This search varies the biaxial strain in the (010) plane for Cd3Pd3Sb2 (Pm). The target is a density of 9.78 g/cm³, give or take 0.01 g/cm³. The calculations use LDA in SIESTA 5.4.2. Runs are possible only at 0, +1, +2 and +3 %.

At 0 %, the first run yields 9.99 g/cm³. The current value is too high. The next setting follows from physics, because stretching a crystal usually lowers its density. We choose +1 %. It yields 9.91 g/cm³. Drawing a straight line through the last two results gives about +2.6 %. The nearest setting we can use is +3 %. There the value is 9.78 g/cm³. The run at +3 % gives 9.78 g/cm³, which meets the target of 9.78 g/cm³. The search took three runs.